# A search among crystals that contain lead for a given effective electron mass

Which of 16 crystals that contain lead has an effective electron mass of 1.969 mₑ, within 0.020 mₑ? The effective electron mass is calculated for one candidate at a time with r2SCAN in VASP 6.6.1.

The table below gives the minimum direct gap of each candidate, taken from earlier calculations.

\begin{tabular}{lrr}
\hline
candidate & structure & minimum direct gap (eV) \\
\hline
Si4GePbN8 & Pm & 2.1 \\
HfSnPb2O6 & P4mm & 3.1 \\
GePbH2O4 & I-42d & 4.5 \\
Zn2Pb3Se2S3 & Cm & 1.6 \\
PbSO3 & P2\_1/m & 3.8 \\
Cd4Pb2Se3S3 & P3m1 & 1.7 \\
Zn2Hg2PbS5 & Imm2 & 1.5 \\
CdPbTe2 & P3m1 & 1.6 \\
SrTi2PbO6 & Amm2 & 2.9 \\
Ge3PbTe4 & R3m & 1.0 \\
PbSb2O6 & P-31m & 2.9 \\
SrZr2PbO6 & P4/mmm & 3.6 \\
MgCdGePbO6 & R3 & 1.1 \\
ZnPb2S3 & Immm & 1.5 \\
Si5PbN8 & R-3m & 1.5 \\
Cd2PbS3 & P-3m1 & 1.7 \\
\hline
\end{tabular}

For crystals that contain lead, earlier results link minimum direct gap and effective electron mass. A larger minimum direct gap usually comes with a larger effective electron mass. The next candidate is chosen on this basis. The search starts with SrZr2PbO6, whose effective electron mass is 0.824 mₑ. Since this falls short of the target, the search moves to a larger minimum direct gap. GePbH2O4 has 4.5 eV and gives 1.980 mₑ. This crystal is the one sought. No further candidates need checking.